Calculations with PBEsol in SIESTA 5.4.2 were used to determine at which biaxial strain in the (001) plane the mean nearest-neighbour distance of MgCd2 (C2/m) comes to 3.035 Å, within 0.001 Å. Runs are available at -1, 0, +1 and +2 % and at no other settings, which means the setting in question can only be one of these.

The first run, at 0 %, gives 3.026 Å.

It is known that stretching a crystal usually moves its atoms apart. With the current value too low, this pointed the search toward +2 %, and the run there gave 3.034 Å. The result is within the tolerance of the target, which concludes the search.